## Searching crystals that contain tellurium for a specified band gap

Which of 13 crystals that contain tellurium has a band gap of 0.680 eV, within 0.080 eV, is determined by calculating the band gap of one candidate at a time with r2SCAN in VASP 6.6.1. Earlier calculations give the following values of volume per atom for the candidates.

| candidate | structure | volume per atom (Å³) |
|---|---|---|
| Sn2Pb2Te3Se | Pmmm | 32.3 |
| Hg4TeSe2S | P4/mmm | 24.5 |
| CaTe | rock salt | 32.6 |
| Hg2PdPt3Te6 | P-3m1 | 25.3 |
| Zn2CdSnTe2Se2 | Cmm2 | 29.8 |
| Pb3Te2Se | C2/m | 33.0 |
| Cd3Te2Se | P-6m2 | 26.9 |
| Ga4Te3S3 | Immm | 22.3 |
| SrTe | rock salt | 37.8 |
| Sn4TeS3 | Pm-3m | 26.6 |
| Cd4Te3Se | P-43m | 33.6 |
| MgZn2TeSe2 | Cmc2_1 | 25.8 |
| Pb6Te3Se2S | C2/m | 31.5 |

Earlier results show that for crystals that contain tellurium the band gap is mostly larger when the volume per atom is larger. The choice of candidates follows this trend.

Ga4Te3S3 is calculated first. Its band gap is 0.000 eV.

The result is too low. The next candidate therefore has a larger volume per atom: Sn4TeS3, at 26.6 Å³, which gives 0.000 eV.

As the result lies below the target, Zn2CdSnTe2Se2 is chosen next for its larger volume per atom of 29.8 Å³. It yields 0.640 eV.

This meets the target within the tolerance, and the crystal sought is thus identified.